# Looking for a crystal with a chosen volume per atom among crystals that contain cadmium

Among 16 crystals that contain cadmium, I searched for the one whose volume per atom is 29.2 Å³, with a tolerance of 0.6 Å³. I calculated the volume per atom for each candidate in turn using OFR2 in VASP 6.6.1. The candidates and their known mean atomic mass are given in the following table.

| candidate | structure | mean atomic mass (u) |
|---|---|---|
| Cd4TeSe3 | P-43m | 101.8 |
| Cd3BN3 | P4/mmm | 55.7 |
| AlCd2AgSe4 | I-42m | 84.4 |
| Mg2Zn2CdS5 | I-4m2 | 45.2 |
| ZnCd5O6 | R32 | 60.3 |
| CdSiP2 | I-42d | 50.6 |
| MgCdS2 | Cm | 50.2 |
| CdO | P6_3/mmc | 64.2 |
| Cd2TeSe | P-4m2 | 107.8 |
| CdSe | zinc blende | 95.7 |
| ScCdPS | R3m | 55.1 |
| CdPt | P4/mmm | 153.7 |
| Cd4TeSeS2 | Cm | 90.0 |
| AlCdPS | R3m | 50.6 |
| MgCdTeS | Cm | 74.1 |
| GaCd2AgSe4 | I-42m | 89.8 |

I chose the next candidate based on earlier results for crystals that contain cadmium, where a higher mean atomic mass usually comes with a larger volume per atom. I started with GaCd2AgSe4, which gave 26.2 Å³. Because the result was too low, I looked for a higher mean atomic mass and chose Cd2TeSe at 107.8 u. I got 31.1 Å³. From a linear estimate based on the last two results, the target should lie near a mean atomic mass of 100.8 u. The closest remaining candidate was Cd4TeSe3, at 101.8 u, which gave 29.6 Å³. That meets the target of 29.2 Å³ within the tolerance, so this is the crystal I wanted, found after three runs.